The pressure at which the volume per atom of ZrTi3O8 (P-4m2) comes to 11.550 Å³, within 0.040 Å³, is sought. Calculations were performed with rigid-ion Morse in LAMMPS. No settings other than 0, 4, 8, 12 and 16 GPa were considered in the calculations.

The search is started at 16 GPa, where 11.345 Å³ is obtained.

The next run used 12 GPa, which gave 11.535 Å³. This setting was chosen on the side indicated by physics, since pressure lowers the volume per atom and the preceding value was too low. The target 11.550 Å³ is thereby reached within the tolerance, and no further runs were made.